We want the strain along [001] under uniaxial stress at which Zn5TeSe2S2 (I-4m2) has a volume per atom of 22.22 Å³. A tolerance of 0.01 Å³ is allowed. The runs use PBEsol in VASP 6.6.1. The available settings are 0, +1, +2 and +3 %. No other values can be run.

The search begins at 0 %, where the value is 22.11 Å³. We try +1 % next, because the value is too low and stretching a crystal usually gives it more volume. The run gives 22.17 Å³. The last two runs define a straight line. It meets the target at roughly +1.8 %. At +2 %, the nearest setting, we get 22.23 Å³. That is close enough to 22.22 Å³. We stop here.